A chosen volume per atom for GePb4C3 (P-4m2), reached by varying the biaxial strain in the (001) plane

At which biaxial strain in the (001) plane does the volume per atom of GePb4C3 (P-4m2) reach 21.447 Å³, within 0.030 Å³? Calculations with PBEsol in VASP 6.6.1 should answer this. The available settings are -2, -1, 0, +1 and +2 %, and no others.

The first run, at -2 %, gives 21.152 Å³.

The value so far is too low. Since stretching a crystal usually gives it more volume, the next setting to try is -1 %. It gives 21.286 Å³.

A linear estimate from the last two points puts the target near +0.2 %. We run the closest available setting, 0 %, and get 21.461 Å³.

Close enough to the target of 21.447 Å³. The search ends after three runs.